The task in this exercise is to find the biaxial strain in the (001) plane that brings the density of Cs2NaAlCl6 (Fm-3m) to 3.292 g/cm³, to within 0.007 g/cm³, using PBE+D3(BJ) as implemented in CP2K 2026.2. Calculations are available only at the following settings: -3, -2, -1 and 0 %.

At −1 %, the first result is 3.245 g/cm³. The value so far is too low. Because stretching a crystal usually lowers its density, the next setting should lie on the side this indicates, so we try −3 %. It gives 3.334 g/cm³. From a linear estimate based on the last two results, the target lies near −2.1 %. At −2 %, the closest setting, the result is 3.289 g/cm³. We have reached the target of 3.292 g/cm³ within the tolerance, so we stop.